The aim was a volume per atom of 18.698 Å³ for CuAg5Sn2 (Pm), within 0.005 Å³, by adjusting the strain along [010] under uniaxial stress. All runs were PET-OMat-S calculations in UPET. I should mention that I'm limited to -2, -1, 0, +1 and +2 %, and runs at any other setting aren't possible.

I started at 0 %, which gave 18.724 Å³. So far the value had come out too high. As stretching a crystal usually gives it more volume, the sensible next step was -2 %, and that run gave 18.680 Å³. Fitting a straight line to the last two runs points to about -1.2 %. The run at -1 %, as close to that as the settings allow, gave 18.700 Å³. That falls within the tolerance, so no further runs were needed.